Goal of this search: a mean nearest-neighbour distance of 2.550 Å for ZrTiSi2 (P2_1/m), with a tolerance of 0.002 Å. The setting varied is biaxial strain in the (100) plane. Calculations use PBEsol in Quantum ESPRESSO. We may pick from 0, +1, +2 and +3 %. No other setting can be run.

Run one is at 0 %. It yields 2.528 Å.

Our value is too low. Because stretching a crystal usually moves its atoms apart, the search moves toward +2 %. That run gives 2.550 Å. It meets the tolerance. In total the search took two runs.